Calculations with PBE in VASP, done for one candidate at a time, are used to find which of 12 crystals that contain vanadium has a density of 4.2 g/cm³, within 0.2 g/cm³. For each candidate, the table gives the known mean atomic mass.

| candidate | mean atomic mass (u) |
|---|---|
| Ta2Nb2VMoN6 (P-6) | 65 |
| ZrHfNb2VN5 (Imm2) | 58 |
| Ta2VO6 (P4_2/mnm) | 57 |
| VWN2 (Pmma) | 66 |
| Hf2Ti2VN5 (I4/mmm) | 57 |
| NbVN2 (P4/mmm) | 43 |
| VW3Si8 (Immm) | 69 |
| VCoNi3Mo (C2) | 64 |
| Nb3VO8 (P2/m) | 38 |
| VAlSiC (R3m) | 30 |
| Li2VInO4 (P2/m) | 30 |
| VWCN (R3m) | 65 |

Since earlier results for crystals that contain vanadium show a higher density mostly where the mean atomic mass is higher, the candidates are chosen with this in mind.

The first candidate is Ta2Nb2VMoN6, with a density of 9.6 g/cm³. The next candidate, VAlSiC, has a lower mean atomic mass (30 u), as the last result was too high. It gives 4.1 g/cm³. Since the result falls within the tolerance of the target, this crystal is the answer and the search ends.